The question is at which thickness of a film with (100) faces the density of states near the Fermi level of Hf3Ge2 (P4/mbm) comes to 1.07 states/eV per atom, within 0.03 states/eV per atom. It is settled by PBEsol calculations run in GPAW 26.7.0. Calculations are available at 3.5, 7.1, 10.6 and 14.2 Å and at no other settings.

At 14.2 Å the result is 0.81 states/eV per atom.

7.1 Å comes next, because the first run, made at an extreme setting, gave too low a value and left settings on one side only. Result: 1.08 states/eV per atom.

The search ends with this run, as the result lies within the tolerance.